Using LDA in CP2K 2026.2, we search for the pressure at which the density of MnCd2O4 (I4/mmm) equals 7.70 g/cm³ to within 0.01 g/cm³. In answering this, we are restricted to the settings at which a run can be made, namely 0, 2.5, 5 and 7.5 GPa.

We begin at 0 GPa, where the calculation yields 7.43 g/cm³.
To correct a value that is too low, we use the fact that pressure raises the density. It points to 5 GPa as the next setting, for which we find 7.61 g/cm³.
A straight line through the last two runs reaches the target at about 7.5 GPa. The nearest available setting is 7.5 GPa, which gives 7.70 g/cm³.
Since this is within the tolerance of the target, the search ends at this point.